We search for the biaxial strain in the (110) plane at which the maximum atomic spin moment of MnAl2Co (P4/mmm) reaches 1.458 μB within 0.007 μB, using optB88-vdW calculations in VASP 6.6.1. The geometries stem from an earlier relaxation at the PBEsol level. The available settings are limited to -2.4, -1.2, 0, +1.2 and +2.4 %.

We start at 0 % and obtain 1.514 μB. The result lies above the target, so we probe −1.2 % to see which way the value moves. This run gives 1.487 μB. From a straight line through the two most recent runs, the target lies at roughly −2.5 %. At −2.4 %, the closest available setting, we find 1.463 μB. The search therefore ends after three runs, since the result falls within the tolerance.